A search of crystals of space group P-6m2 for a given volume per atom

Which of the 10 crystals of space group P-6m2 has a volume per atom of 28.663 Å³? A result within 0.600 Å³ is accepted, and the volume per atom is obtained for each candidate separately from rVV10 calculations in VASP. The mean atomic mass of each candidate is already known and is listed below.

| candidate | mean atomic mass (u) |
|---|---|
| NbFeTe2Se2 | 94 |
| B2PN | 17 |
| B2AsN | 28 |
| In2IN | 93 |
| CrBN2 | 23 |
| NbReMo2S8 | 61 |
| K2ZnCdBi2 | 112 |
| LuGaIn2O6 | 57 |
| W3MoTe8 | 139 |
| B2SbN | 39 |

Earlier results for crystals of space group P-6m2 show a tendency for a higher mean atomic mass to go with a larger volume per atom, and this tendency guides the search.

1. The search is begun with K2ZnCdBi2, for which 36.135 Å³ is obtained.
2. Since the result exceeds the target, the next candidate should have a lower mean atomic mass. NbReMo2S8 is chosen (61 u), and 18.911 Å³ is obtained.
3. Drawing a straight line through the two most recent results places the target near a mean atomic mass of 90 u. The candidate closest to this is In2IN (93 u), which yields 28.964 Å³.

This crystal is therefore the one sought, and the search is ended.